At which biaxial strain in the (001) plane does the density of WTeSe (Cm) come to 9.152 g/cm³, within 0.020 g/cm³? This is determined here with rVV10 calculations carried out in the unnamed plane-wave code. Only the settings -1.6, -0.8, 0, +0.8 and +1.6 % are available for the runs.

As a starting point, a run at 0 % yields 8.989 g/cm³. Stretching a crystal usually lowers its density, as is known from physics. With the current value too low, this fixes the side on which the next setting lies, and −0.8 % was therefore run. Its result was 9.103 g/cm³. The last step went in the right direction but not far enough, so the next run is made further on, at −1.6 %. It gives 9.225 g/cm³. Between the neighbouring settings −1.6 % and −0.8 %, the result passes through the target of 9.152 g/cm³, but neither setting itself lies within the tolerance. A straight line between their results suggests the target would be reached at about −1.12 %. The closest actual result is that of −0.8 %, namely 9.103 g/cm³.